**Finding the biaxial strain in the (0001) plane that gives MoTe2 (P6_3/mmc) the wanted minimum direct gap**

To find the biaxial strain in the (0001) plane for which the minimum direct gap of MoTe2 (P6_3/mmc) equals 0.894 eV within 0.008 eV, we run a series of LDA (VWN) calculations in FLEUR. All calculations start from structures that had already been relaxed with rev-vdW-DF2. We can run calculations at -0.75, 0, +0.75 and +1.5 %, and at no other settings.

The first run, at 0 %, gives 0.997 eV. The value is above the target. One run alone cannot tell us the direction, so we try +1.5 % next and obtain 0.890 eV. With the result inside the tolerance around the target of 0.894 eV, the search is complete. An interpolation between the runs places the exact value of 0.894 eV at roughly +1.444 %.